Problem: for BaO (NiAs type), which share of Ba replaced by Sr brings the maximum zone-centre vibration frequency to 428.1 cm⁻¹ within 2.0 cm⁻¹? Each trial is a PBEsol calculation in the unnamed code. Runs are possible only at 0, 33.3, 66.7, 83.3 and 100 %.

Run 1, at 83.3 %, gives 465.3 cm⁻¹. The value is above the target, but one point gives no direction. A second run at 100 % gives 469.4 cm⁻¹. That went the wrong way, so the next setting is 66.7 %, across from the earlier runs. It yields 457.5 cm⁻¹. Right direction, but not far enough. Going on to 33.3 % gives 442.7 cm⁻¹. A linear estimate gives about 0 %. The nearest setting that can be run is 0 %. It gives 427.0 cm⁻¹. This matches 428.1 cm⁻¹ within the tolerance, which ends the search.